Among 9 crystals that contain zirconium, I looked for one with an effective electron mass of 0.822 mₑ, within 0.010 mₑ. I calculated the effective electron mass with r2SCAN in Quantum ESPRESSO 7.5, one candidate at a time. Before these calculations, the crystal structures were relaxed with PBEsol. Each candidate's minimum direct gap is known from earlier calculations and is given in the following table.

| candidate | structure | minimum direct gap (eV) |
|---|---|---|
| ZrTiO4 | Pmma | 2.78 |
| ZrHfO4 | Pc | 4.67 |
| Zr3Hf2O10 | I4/mmm | 4.05 |
| ZrO2 | fluorite | 4.35 |
| KNaZrN2 | P-4m2 | 2.04 |
| ZrO2 | P4_2/nmc | 4.77 |
| BaSrZr2O6 | Amm2 | 4.17 |
| BaZrO3 | I4/mcm | 3.86 |
| KLaZr2O6 | Amm2 | 4.14 |

In my earlier results for crystals that contain zirconium, those with a larger minimum direct gap mostly also have a larger effective electron mass. I used this to guide the choice, but only within crystals that contain zirconium.

For the first candidate, KLaZr2O6, I obtained 0.666 mₑ. Since the result was too low, the next candidate needed a larger minimum direct gap. I chose ZrO2 (fluorite), with 4.35 eV, and got 0.830 mₑ. This crystal is the one I was looking for, so the search ends here.